It was to be found at which biaxial strain in the (0001) plane the isotopically pure lattice thermal conductivity at 300 K of Ga3AsP2 (P3m1) comes to 42.05 W/(m K), within 0.10 W/(m K). For this, calculations were run with PBEsol in VASP. Runs can only be carried out at the following settings: -2.25, -1.5, -0.75 and 0 %.

The search was started at 0 %, where 39.56 W/(m K) was obtained. Since the first run already used an extreme setting and its value came out too low, the search could only continue in one direction. The next run was made at -0.75 %, which gave 40.80 W/(m K). The last two runs, joined by a straight line, reach the target at about -1.51 %. The run at -1.5 %, the nearest available setting, gave 41.62 W/(m K). The step brought the value closer, but not close enough, so -2.25 % was tried next, further in the same direction. It gave 41.99 W/(m K). The tolerance is met by this value, so the search was concluded.